For Al3GaO6 (R3), the biaxial strain in the (11-20) plane giving a minimum direct gap of 4.57 eV within 0.02 eV is sought by calculation (PBEsol, VASP). Only the following settings are open for runs: -1.5, -0.75, 0, +0.75 and +1.5 %.

The first calculation, at -0.75 %, yields 4.93 eV. With the value too high and only one run so far, the next run is at -1.5 %. It gives 4.97 eV. Direction reversed: run at 0 %, giving 4.86 eV.

The step was in the right direction but fell short. At +0.75 % the result is 4.71 eV. Straight-line estimate: +1.45 %. Next run at the nearest available setting, +1.5 %. Result 4.56 eV. The target was 4.57 eV, and this result is within tolerance. Done.